Here the aim is to find, among 13 crystals of space group R3m, one with an elastic constant C11 of 109.7 GPa, within 3.0 GPa. The calculations use PBEsol in the unnamed plane-wave code and cover one candidate at a time. Earlier calculations give the volume per atom for every candidate. They are listed below.

| candidate | volume per atom (Å³) |
|---|---|
| Al5SbAsP3 | 22.51 |
| Ga5Sb4As | 27.36 |
| In5SbAsP3 | 27.67 |
| HgCdTe2 | 34.34 |
| AlIn3Sb3As | 31.47 |
| AlIn3Sb3P | 30.62 |
| In5AsP3N | 23.84 |
| Zr2AuRhSn2 | 21.35 |
| Ga5SbAsP3 | 22.20 |
| Al3GaInSb5 | 30.10 |
| Ca2ClF3 | 16.52 |
| CdTe | 34.17 |
| Li4InAg2Bi | 17.96 |

The choice is guided by earlier results. For crystals of space group R3m, those with a larger volume per atom mostly show a lower elastic constant C11.

1. The search starts with Al3GaInSb5. It gives 91.5 GPa.
2. This is too low. So the next candidate should have a smaller volume per atom. It is Ga5Sb4As, with a volume per atom of 27.36 Å³. It gives 101.0 GPa.
3. On a straight line through the last two points, the target lies at a volume per atom of about 24.85 Å³. In5AsP3N, with 23.84 Å³, is nearest among those left. Its result is 110.2 GPa.

This is the crystal that was looked for. The search ends here.